In this part we want to find the biaxial strain in the (001) plane at which the volume per atom of AlNiPtAs (Pmn2_1) reaches 14.712 Å³, within 0.007 Å³. To answer this we ran calculations with PET-MAD-S 1.6 in UPET. The runs were limited to -0.75, 0, +0.75 and +1.5 %, so no other settings were available to us.

The first run, at +0.75 %, gives 14.800 Å³.

So far the value is too high. We know that stretching a crystal usually gives it more volume, so the next step was -0.75 %, which gave 14.712 Å³.

That lies within the tolerance of the target, so no more runs are needed.